## Matching a target volume per atom within crystals that contain zinc

We search among 14 crystals that contain zinc for a crystal with a volume per atom of 73.0 Å³, within 0.8 Å³. We calculate the volume per atom for one candidate at a time with PBE in VASP.

All candidates come with a known mean atomic mass, given in the following table.

```json
[
  {"candidate": "ZnIn2S4 (P-3m1)", "mean atomic mass (u)": 60.5},
  {"candidate": "Mg2Zn3Te5 (R3m)", "mean atomic mass (u)": 88.3},
  {"candidate": "Zn3BeTe (P4/nmm)", "mean atomic mass (u)": 66.6},
  {"candidate": "Zn2BeTe3 (P1)", "mean atomic mass (u)": 87.1},
  {"candidate": "ZnH2I4 (I4/mmm)", "mean atomic mass (u)": 82.1},
  {"candidate": "ZnO (Pm-3m)", "mean atomic mass (u)": 40.7},
  {"candidate": "ZnBe3Te4 (P-4m2)", "mean atomic mass (u)": 75.4},
  {"candidate": "ZnS7 (Pm-3m)", "mean atomic mass (u)": 36.2},
  {"candidate": "ZnCd2S (P6_3/mmc)", "mean atomic mass (u)": 80.6},
  {"candidate": "Zn2SnO3 (P-3)", "mean atomic mass (u)": 49.6},
  {"candidate": "KZnI3 (P6/mmm)", "mean atomic mass (u)": 97.0},
  {"candidate": "Mg2ZnS3 (R-3m)", "mean atomic mass (u)": 35.0},
  {"candidate": "ZnCl4 (Im-3m)", "mean atomic mass (u)": 41.4},
  {"candidate": "Zn2Be5Cd2HgTe10 (Cm)", "mean atomic mass (u)": 93.9}
]
```

The choice follows a trend from earlier results: among crystals that contain zinc, a higher mean atomic mass mostly comes with a larger volume per atom.

Zn3BeTe comes first, with a calculated volume per atom of 21.4 Å³.

The value falls short of the target. We therefore choose Zn2Be5Cd2HgTe10, whose mean atomic mass is higher at 93.9 u, and obtain 27.6 Å³.

A higher mean atomic mass should raise the result, so we calculate KZnI3, with 97.0 u, and find 73.5 Å³.

This crystal fulfils the criterion, which concludes the search.